Goal: a mean nearest-neighbour distance of 1.424 Å for BN (P-6m2), within 0.002 Å, by choice of biaxial strain in the (0001) plane. The runs are done with GFN1-xTB in tblite. The choice of settings is limited to -2.4, -1.6, -0.8 and 0 %.

The search begins at 0 %, with a result of 1.446 Å. The value so far is too high. Since stretching a crystal usually moves its atoms apart, the next run uses −0.8 %. It gives 1.435 Å.

A straight line through the last two runs reaches the target at about −1.60 %. The nearest available setting is −1.6 %, which gives 1.423 Å. With 1.423 Å at −1.6 %, the target of 1.424 Å is met after three runs.